Target: a band gap of 1.398 eV, give or take 0.080 eV. Candidates: 13 crystals of space group I-4m2. Method: rSCAN in GPAW 26.7.0, one crystal per run. The crystal structures were relaxed beforehand with r2SCAN, a different method from the one used here. The table lists the known mean atomic mass of each candidate.

```
candidate,mean atomic mass (u)
Al2CuPSe2,51
GaIn2SbAs2,95
GaIn2As2N,77
SiSn,73
BaSrCu4O4,54
AlIn2PN2,53
Al2BAsP2,34
Sc2AsPO8,27
TaMoN,97
Al2CuAsSe2,58
AlB2PN2,18
GaIn2As2P,80
WMoN,98
```

Earlier results for crystals of space group I-4m2 show that those with a higher mean atomic mass mostly have a smaller band gap. That guides the choice here. First candidate: SiSn. Its band gap comes out at 0.000 eV. The result is below the target, so we move to a lower mean atomic mass. Al2CuPSe2 has 51 u and gives 1.324 eV. That settles it. This crystal is the one looked for.